This section searches 11 point defects in crystals that contain titanium for a crystal with a substitution energy of 6.6 eV, to within 0.3 eV. Each candidate in turn is calculated in the unnamed plane-wave code with PBEsol. Earlier calculations give the distance to the site's neighbours of each candidate, as listed in the following table.

| candidate | crystal structure | defect | mean distance to neighbours (Å) |
|---|---|---|---|
| ZrTiCu2 | Cm | Ag-doped, cell of 24 atoms | 2.773 |
| TiV3O8 | C2/m | Bi-doped, cell of 36 atoms | 2.248 |
| K2TiWO6 | Amm2 | Cl-doped, cell of 30 atoms | 2.529 |
| HfTi4N4 | I4/m | Pb-doped, cell of 36 atoms | 2.386 |
| BaSrTi2O6 | R3m | Ni-doped, cell of 40 atoms | 1.919 |
| Hf2Ti5NbSi8 | Pmm2 | Na-doped, cell of 32 atoms | 2.920 |
| NaTi2BiO6 | R3 | Sb-doped, cell of 40 atoms | 2.024 |
| Ti2Rh | I4/mmm | V-doped, cell of 27 atoms | 2.845 |
| Ti2AlPt2P | R3m | Au-doped, cell of 24 atoms | 2.615 |
| TiAl | P4/mmm | In-doped, cell of 32 atoms | 2.881 |
| TiZnO3 | R3c | V-doped, cell of 40 atoms | 1.838 |

For point defects in crystals that contain titanium, earlier results link a larger distance to the site's neighbours to a lower substitution energy in most cases. The choice of the next candidate follows this rule.

We begin with V-doped Ti2Rh, which gives 0.5 eV. Below the target as it is, this result calls for a crystal with a smaller distance to the site's neighbours. The choice falls on Sb-doped NaTi2BiO6, with 2.024 Å, which gives 6.4 eV. This crystal is the one sought, and the search ends after two runs.